A screen of crystals that contain gallium for a given band gap

This record asks which of 16 crystals that contain gallium has a band gap of 0.51 eV, to within 0.10 eV. The band gap is calculated for one candidate at a time with LDA in GPAW 26.7.0 with local orbitals. Geometry relaxation was done separately with PBE, and the resulting structures were used as they stood.

For reference, the mean atomic mass of every candidate is given below.

| candidate | structure | mean atomic mass (u) |
|---|---|---|
| AlGaO3 | Pnma | 28.9 |
| AlGa2As2P | Imm2 | 57.9 |
| ScGa2InO6 | R3 | 39.5 |
| ZnGa2 | P4/mmm | 68.3 |
| Ga2CdTe4 | I-4 | 108.9 |
| ScAlGaInO6 | R3 | 35.2 |
| Ga2Ag | P4/mmm | 82.4 |
| Ga2CoTe4 | P-42m | 101.3 |
| Ga2InBi3 | P3m1 | 146.9 |
| Ga3SbAsP | P3m1 | 72.8 |
| GaAlP2 | P3m1 | 39.7 |
| GaInN2 | P3m1 | 53.1 |
| Ga2HgTe4 | I-4 | 121.5 |
| Ga2Pt | P4/mmm | 111.5 |
| Ga2In3BN6 | Cm | 48.2 |
| ScGaO3 | Pnma | 32.5 |

Among crystals that contain gallium, a higher mean atomic mass has mostly gone with a smaller band gap in earlier results. The search used this as a guide.

A first calculation for AlGaO3 returns 2.28 eV.

With the result too high, the next choice is Ga2Ag, which has a higher mean atomic mass (82.4 u). The calculation gives 0.00 eV.

Draw a straight line through the last two results. It reaches the target near a mean atomic mass of 70.4 u. The closest remaining candidate is ZnGa2 (68.3 u), and it gives 0.00 eV.

To bring the value up, a candidate with a lower mean atomic mass is needed. GaInN2, whose mean atomic mass is 53.1 u, gives 0.24 eV.

On a linear estimate the target corresponds to a mean atomic mass of about 36.0 u. Among those left, ScAlGaInO6 lies closest with 35.2 u. Its result is 3.02 eV.

Taking the last two results as points on a straight line places the target at a mean atomic mass near 51.4 u. With 48.2 u, Ga2In3BN6 is the nearest remaining candidate. It gives 0.43 eV.

As this is close enough to the target of 0.51 eV, no further crystals were examined.